### Effect of pressure on the volume per atom of Cd3Te2Se (P-3m1)

The target is a volume per atom of 24.4 Å³ for Cd3Te2Se (P-3m1), within 0.1 Å³. To find the pressure that gives it, runs with PBEsol in Quantum ESPRESSO 7.5 were made. Runs are restricted to 0, 1.5, 3 and 4.5 GPa, and no intermediate settings can be computed.

The search begins at 0 GPa, which gives 25.5 Å³. It is known that pressure lowers the volume per atom. As the current value is too high, the next setting is 3 GPa, and it gives 24.4 Å³. Since the result falls within the tolerance of the target, the search ends.